### Finding the pressure that gives BaHfAl2O6 (P4/mmm) a chosen mean nearest-neighbour distance

The pressure is varied until the mean nearest-neighbour distance of BaHfAl2O6 (P4/mmm), calculated with r2SCAN in the unnamed code, lies within 0.0010 Å of 1.9863 Å. Calculations are available only at 0, 2.5, 5 and 7.5 GPa.

A first run at 0 GPa yields 1.9935 Å.
So far the result is too high, and pressure usually brings the atoms closer together. The search therefore continues with 2.5 GPa, giving 1.9867 Å.
That lies close enough to the target of 1.9863 Å, and the search stops here.